We search 13 crystals of space group P4/mmm for one with a maximum zone-centre phonon frequency without LO shift of 196.5 cm⁻¹ (to within 20.0 cm⁻¹), calculating candidates one by one with PET-OMAD-S in UPET 0.3.1.

The candidates and their known mean atomic mass are as follows.

| candidate | mean atomic mass (u) |
|---|---|
| TaIr | 187 |
| TiTaNbAl5 | 57 |
| WSeO6 | 45 |
| Ti2Al5W | 52 |
| Ca6BiPCl6 | 50 |
| AlMoN2 | 38 |
| MgZnAg6 | 92 |
| MgZr2BrN3 | 47 |
| LuBi2ClO4 | 87 |
| CaMg2AsN | 36 |
| Co2IrSi3 | 66 |
| Li2InPb | 84 |
| Ti4CN3 | 31 |

In earlier results for crystals of space group P4/mmm, candidates with a higher mean atomic mass were mostly those with a lower maximum zone-centre phonon frequency without LO shift. This informs which one we try next. The first candidate is Li2InPb, with a maximum zone-centre phonon frequency without LO shift of 295.2 cm⁻¹. The value is above the target. The next candidate should have a higher mean atomic mass. MgZnAg6 has 92 u, and it gives 232.8 cm⁻¹. To bring the value down, the search moves to a higher mean atomic mass and takes TaIr (187 u), which gives 183.2 cm⁻¹. This is the crystal we were after, which completes the search.